Finding the biaxial strain in the (001) plane that gives AlB2N3 (Cm) the wanted in-plane stress

Calculations with VASP 6.6.1 at the rev-vdW-DF2 level are employed to determine the biaxial strain in the (001) plane at which the in-plane stress of AlB2N3 (Cm) equals 15.674 GPa within 1.000 GPa. Calculations are available only at -2.4, -1.2, +1.2 and +2.4 %, so the answer has to be drawn from these settings.

The search begins at -2.4 %, where the result is -13.169 GPa.
The result so far was too low, and since more stretching needs more tensile stress, the next run used +1.2 %, which gave 7.555 GPa.
Linear estimation from the two most recent results places the target near +2.6 %. The closest setting on offer is +2.4 %, where the result is 15.241 GPa.
As this result falls within the tolerance around the target of 15.674 GPa, the search stopped at this point.